## Target shear modulus among crystals that contain cobalt

Which of 12 crystals that contain cobalt has a shear modulus of 57.3 GPa within 3.0 GPa is determined by PET-OMat-S calculations in UPET, one candidate at a time. From earlier calculations, the candidates have the following volumes per atom.

```
candidate    structure  volume per atom (Å³)
Hf2CoPt3Si4       C222                 15.28
Cd3CoCu3Ag        P4mm                 15.71
In8Co2AgAu        P422                 20.83
Al8Co3Ni4Rh     P4/mmm                 12.09
Nb2Co3Ru      P6_3/mmc                 13.38
ZrTi2CoSi4          Pm                 15.30
TaCo7           P4/mmm                 11.53
CeYCo6B4        P6/mmm                 10.95
FeCoPd            Imm2                 11.97
Fe2CoNi4Pd        Pmmm                 11.67
CoRu3Si8         Pm-3m                 14.71
Fe2CoNi           R-3m                 11.24
```

Earlier results for crystals that contain cobalt show that those with a larger volume per atom mostly have a lower shear modulus, which guides the choice.

1. First, CeYCo6B4 is calculated: 113.4 GPa.
2. Since the value exceeds the target, Cd3CoCu3Ag follows, with a larger volume per atom (15.71 Å³) and a result of 26.5 GPa.
3. Linear estimation from the last two results suggests a volume per atom near 14.02 Å³. Among the remaining crystals, Nb2Co3Ru with 13.38 Å³ is closest and gives 86.5 GPa.
4. A linear estimate from the last two results gives a volume per atom of about 14.51 Å³. The closest remaining candidate, CoRu3Si8 at 14.71 Å³, yields 43.7 GPa.

Of the values computed in four runs, the one for CoRu3Si8 (43.7 GPa) came closest. By those results and the search rule, the wanted crystal should have a volume per atom between 13.38 Å³ and 14.71 Å³. No untried candidate falls there, so the search ends without a result.